Among 10 crystals of space group P2/m that contain platinum, we search for one with a degree of spin polarisation near the Fermi level of 74.2 %, within 2.0 %, calculating each candidate in turn with PBE in Quantum ESPRESSO 7.5. The search can draw on the mean atomic mass, known for all candidates and listed below.

| candidate | mean atomic mass (u) |
|---|---|
| Ni3Pt | 92.8 |
| Fe2CoPt | 91.4 |
| Mn5Pd3Pt2 | 98.4 |
| Fe2NiPt3 | 125.9 |
| CoNi2Pt | 92.8 |
| Fe2NiPt | 91.4 |
| CoCu2Pt | 95.3 |
| Fe2Ni2PdPt | 88.4 |
| Ni5Pt | 81.4 |
| Mn3Co2Pt5 | 125.8 |

Earlier results for crystals of space group P2/m that contain platinum show that those with a higher mean atomic mass mostly have a lower degree of spin polarisation near the Fermi level. This trend guides the choice of candidates. First up is Fe2NiPt, yielding 59.6 %. Too low. We turn to Ni5Pt, whose mean atomic mass is lower at 81.4 u, and obtain 75.7 %. The result meets the target of 74.2 %, so this crystal is the answer.